With vdW-DF3-opt2 in Quantum ESPRESSO, 12 crystals that contain nitrogen are calculated one at a time until a minimum direct gap within 0.100 eV of 0.946 eV is found. The table below lists the mean nearest-neighbour distance of each candidate, taken from earlier calculations.

| candidate | structure | mean nearest-neighbour distance (Å) |
|---|---|---|
| GaN | rock salt | 2.122 |
| InAlN2 | Pmn2_1 | 1.959 |
| GaN | zinc blende | 1.957 |
| TiGeN2O | Cc | 1.809 |
| H4C9N2O | C2/m | 1.214 |
| Si5SnN8 | I-4 | 1.763 |
| Si3N4 | P6_3/m | 1.742 |
| GaN | P4_2/mnm | 1.925 |
| BN | P6_3/mmc | 1.450 |
| ZrSi5N8 | I-4 | 1.765 |
| GaN | wurtzite | 1.955 |
| H4CN2O | P2_12_12 | 1.091 |

Earlier results for crystals that contain nitrogen show that those with a larger mean nearest-neighbour distance mostly have a smaller minimum direct gap. This guides the choice of candidates.

Si3N4 is calculated first, giving a minimum direct gap of 4.486 eV.

Above target. Next: InAlN2, larger mean nearest-neighbour distance (1.959 Å). Result: 0.994 eV.

The result matches the target of 0.946 eV, so this crystal is the one looked for, found after two runs.